The question was which of 10 crystals of space group Fmmm that contain tungsten had a formation energy of -0.114 eV/atom, within 0.010 eV/atom. It was answered by SevenNet-0 calculations in SevenNet 0.13.0, one candidate after another. Earlier calculations had already given the volume per atom for every candidate, as shown in the following table.

```
candidate  volume per atom (Å³)
VW2Si6                     13.4
Nb2W                       17.7
ReWB                       12.2
NbW2                       16.8
TaW6                       16.5
NbW2Si6                    14.2
Ta2W                       17.6
TaW2Si6                    14.1
W2MoSi6                    13.7
WMo2                       16.1
```

Candidates were chosen using a trend seen in earlier results for crystals of space group Fmmm that contain tungsten, where a larger volume per atom mostly came with a higher formation energy.

First, VW2Si6 was calculated, giving -0.436 eV/atom. The value fell short of the target, so the search moved to a larger volume per atom, taking NbW2 (16.8 Å³). It gave -0.125 eV/atom. Since the value was too low, Ta2W was calculated next, as its volume per atom of 17.6 Å³ was larger. The result was -0.112 eV/atom. After three runs, Ta2W gave -0.112 eV/atom, which met the target.